Sought among 11 crystals of space group P6_3/mmc: an elastic constant C33 of 234.82 GPa, within 10.00 GPa. Candidates are calculated one at a time with r2SCAN in the unnamed plane-wave code. Each candidate's volume per atom is already known from earlier calculations:

| candidate | volume per atom (Å³) |
|---|---|
| LiNbBr3 | 33.0 |
| TaPbS2 | 22.0 |
| Ag | 17.3 |
| Nb3AlC2 | 13.4 |
| Sc2Ge | 19.5 |
| Nb2GaC | 14.4 |
| SrCuN | 15.1 |
| Na2S | 20.1 |
| AlCuO2 | 9.9 |
| Zr2AlC | 17.4 |
| GaInSe3 | 24.9 |

The search is guided by earlier results for crystals of space group P6_3/mmc: where the volume per atom is larger, the elastic constant C33 is mostly lower.

1. LiNbBr3 first. Its elastic constant C33 comes out as 48.09 GPa.
2. Since the target is undershot, the next candidate is TaPbS2, whose volume per atom is smaller at 22.0 Å³, and it returns 179.78 GPa.
3. By a straight line through the last two results, the target lies near a volume per atom of 17.4 Å³. Zr2AlC, at 17.4 Å³, comes nearest and gives 239.38 GPa.

Match found after three runs: this crystal meets 234.82 GPa within tolerance.